**Step by step: choosing the strain along [001] under uniaxial stress for a wanted mean nearest-neighbour distance in Ir (fcc)**

Our goal was a mean nearest-neighbour distance of 2.6867 Å, within 0.0010 Å, for Ir (fcc). The question was which strain along [001] under uniaxial stress gave this, and we found out by calculation with PBEsol+SOC in VASP 6.6.1. We could only run calculations at 0, +1.2, +2.4 and +3.6 %, so we limited the search to these settings.

The first run, at 0 %, gave 2.7129 Å. We had started at one end of the range, and the result there was already too high. Because no setting lay further out on that side, the search could only continue in the other direction. The next run used +1.2 % and returned 2.7038 Å. We drew a straight line through the last two results. It crossed the target at about +3.5 %, so we ran the nearest available setting, +3.6 %, and got 2.6872 Å. This was within the tolerance, so the search stopped here.